# Search among crystals of three elements for a given effective hole mass

Goal: find which of 12 crystals of three elements has an effective hole mass of 0.72 mₑ, within 0.02 mₑ. The effective hole mass is calculated for one candidate at a time with RPBE in PySCF 2.15.1. Before these runs, all structures were relaxed using PBEsol. The candidates, with band gap as known from earlier calculations:

```
candidate         structure  band gap (eV)
LiAgCl2              P4/mmm            1.5
BiSbTe3                Pnma            0.3
Al4AsP3                 R3m            1.5
CaPbTe2                R-3m            1.5
PbTiO3     cubic perovskite            1.5
BaCa2S3               P-3m1            2.2
TiSnO3     cubic perovskite            1.1
Cd2PbS3                  Cc            2.0
TiCdN2                 R-3m            0.8
Al3SbAs2               P3m1            0.7
ZrSn3C4               P-43m            1.8
Sc5GaN6                P2/m            0.4
```

Guide for the choice: in earlier results for crystals of three elements, band gap and effective hole mass mostly rise together, a larger band gap with a larger effective hole mass.

TiCdN2 is calculated first and gives 0.33 mₑ. Since the value is too low, ZrSn3C4 is tried next for its larger band gap of 1.8 eV. It gives 0.73 mₑ. That matches the target of 0.72 mₑ within the tolerance. Search done after two runs.